I wanted to know at which biaxial strain in the (001) plane the in-plane stress of Ge4Se5S3 (C2) would come to −1.06 GPa, within 0.09 GPa. This was worked out with PBE calculations in Quantum ESPRESSO. Because runs were possible at -2, -1, +1 and +2 % only, the search was restricted to this set of settings.

I started at +2 %, which gave 0.78 GPa. At this point the value was too high. From physics, more stretching needs more tensile stress. Following this, +1 % was run next and gave 0.42 GPa. A linear estimate based on the last two runs gave about −3.1 %. The run at the nearest available setting, −2 %, gave −1.00 GPa. As this was close enough to −1.06 GPa, the search was finished.